Target ionisation energy among single layers

The aim is to find which of 13 single layers has an ionisation energy of 6.23 eV, within 0.10 eV. The ionisation energy is calculated with HSE06 in VASP, one candidate at a time. Structural relaxation preceded these calculations and was done with PBE. The band gap of each candidate is known from earlier calculations:

```
candidate   band gap (eV)
Bi2TeSe2            1.597
CrI3                2.026
CdSnBr6             3.058
GdLuBr6             5.435
LiScCl4             4.652
CdBr2               4.460
ZrPtSe4             0.796
LiGaCl4             4.782
Zr4Se7S             1.219
ZrHfSe2S2           1.416
SbN                 2.640
Hf4TeSe4S3          0.706
SrCaCd2Br8          4.493
```

For single layers, earlier results show band gaps and ionisation energies rising together in most cases, and the choice of candidates follows this.

The ionisation energy of CdSnBr6, the first candidate, comes out as 8.09 eV.

Too high, so we move to a smaller band gap: Hf4TeSe4S3, with 0.706 eV, gives 5.50 eV.

A straight line through the last two points meets the target at a band gap of about 1.369 eV, so ZrHfSe2S2 (1.416 eV) is next. It gives 6.40 eV.

By a straight line through the two latest results, the target lies near a band gap of 1.282 eV. Zr4Se7S, at 1.219 eV, is nearest and gives 6.19 eV.

The result is within tolerance, and the search ends with this crystal after four runs.